### A search among crystals of space group P2/m for a given mean nearest-neighbour distance

This search looks among 9 crystals of space group P2/m for one with a mean nearest-neighbour distance of 2.96 Å, within 0.03 Å. Candidates are calculated one by one with PBEsol in GPAW. The table below gives the mean atomic mass of each candidate, which is already known.

| candidate | mean atomic mass (u) |
|---|---|
| SnPbTeS | 121 |
| MnCrB8 | 19 |
| Ti3Al6Ni2W | 51 |
| NbCrAs2Cl2 | 61 |
| FeCoNiPt | 92 |
| Si3Ge | 39 |
| Pb3SeS2 | 127 |
| TiMo3N4 | 49 |
| ScAlIn2N4 | 45 |

For crystals of space group P2/m, earlier results link the mean atomic mass and the mean nearest-neighbour distance. A higher mean atomic mass mostly means a larger mean nearest-neighbour distance. The choice of candidates follows this rule.

The search begins with TiMo3N4. Its mean nearest-neighbour distance is 2.14 Å. The value falls short of the target. SnPbTeS, whose mean atomic mass is higher at 121 u, is calculated next. It gives 2.98 Å. This matches the target of 2.96 Å. The search stops with this crystal.